Finding the share of Si replaced by Al that gives ZrTiSi2 (P2_1/m) a set lattice parameter a

We want to find the share of Si replaced by Al at which the lattice parameter a of ZrTiSi2 (P2_1/m) reaches 5.157 Å, within 0.004 Å. We answer this with calculations using PBEsol in the unnamed code. Only the following settings are possible for the runs: 0, 6.25, 12.5 and 25 %.

We start at 12.5 %. The result is 5.182 Å.

That is too high. To find out which way to go, we make a second run at 0 %. The result is 5.138 Å.

A straight line through the last two runs reaches the target at about 5.4 %. The nearest setting we can use is 6.25 %. It gives 5.157 Å.

This result is within the tolerance. The search took three runs in total.